Selection of a crystal by formation energy among crystals that contain sodium

Which of 14 crystals that contain sodium has a formation energy of −2.8442 eV/atom within 0.1000 eV/atom? Candidates are calculated one after the other with MACE-MPA-0 in MACE 0.3.16.

Values of volume per atom for each candidate, from earlier calculations, are listed below.

```
candidate	structure	volume per atom (Å³)
CsNa2BO3	Pmmn	15.16
Na2Nb2Te3O3	R3m	21.55
Na3Bi	P6_3/mmc	31.57
NaLaHf2O6	P4/mmm	13.84
Na3CuBr4	P-43m	32.67
NaLiTaNbO6	C2	13.54
NaLuO2	I4_1/amd	13.00
Na3LiCl4	P-43m	28.35
Na2NbAuO4	P-6m2	15.67
Na4Bi3SbSe8	R-3m	27.27
NaLaTi2O6	Cmmm	11.87
NaTaO3	R3c	12.25
Na2NbAgO4	P-6m2	14.54
Na2TeO4	Cmcm	16.16
```

The selection uses a trend from earlier results for crystals that contain sodium: where the volume per atom is larger, the formation energy is mostly higher.

The search starts with Na2NbAuO4, which gives −1.5709 eV/atom.

Above target. Next is NaTaO3, with a smaller volume per atom (12.25 Å³). Result: −2.8124 eV/atom.

The result matches the target, which identifies this crystal as the one sought and ends the search.